This section follows a search for the pressure that brings the lattice parameter a of TaMoTe2S2 (P3m1) to 3.376 Å, with a tolerance of 0.002 Å, based on PBE+D3(BJ) runs in GPAW. Runs are available at 0, 1, 2 and 3 GPa and at no other settings, which means the setting in question can only be one of these.

The first run, at 0 GPa, gives 3.391 Å. It is known that pressure usually shortens the lattice parameters. With the current value too high, this pointed the search toward 2 GPa, and the run there gave 3.363 Å. A linear estimate from the last two results places the target near 1.1 GPa. The closest setting available is 1 GPa, where the value is 3.377 Å. This lies within the tolerance, so the search ends here after three runs.

The table below lists every run described above, in the order in which it was carried out.

| pressure (GPa) | a (Å) |
|---|---|
| 0 | 3.391 |
| 2 | 3.363 |
| 1 | 3.377 |